Among 14 crystals of space group P6_3/mmc, I searched for one with a longitudinal speed of sound of 5.7 km/s, within 0.2 km/s. The calculations used MACE-MPA-0 in MACE 0.3.16, one candidate per run. For all candidates, the mean atomic mass is known beforehand:

| candidate | mean atomic mass (u) |
|---|---|
| RbGaTe2 | 102.60 |
| ScZnTl | 104.91 |
| Ge | 72.63 |
| ScN | 29.48 |
| Hf2RuC | 117.52 |
| Ta2Ga | 143.87 |
| Ru3Ge | 93.96 |
| Ti3AlC2 | 32.43 |
| Ti2In | 70.18 |
| Zr2RuC | 73.88 |
| In2CuSn3 | 108.22 |
| Ti2RuC | 52.20 |
| Nb3AlC2 | 54.95 |
| WAs2 | 111.23 |

Earlier results tell us something about crystals of space group P6_3/mmc. When the mean atomic mass is higher, the longitudinal speed of sound is mostly lower. I relied on that.

The first candidate is WAs2. Its longitudinal speed of sound comes out as 4.1 km/s. That is too low. So the next candidate has a lower mean atomic mass: Zr2RuC, at 73.88 u. It gives 5.4 km/s. The linear estimate from the last two results points to a mean atomic mass near 65.26 u. The closest remaining candidate is Ti2In, with 70.18 u. Its result is 5.5 km/s. So this is the crystal that meets 5.7 km/s.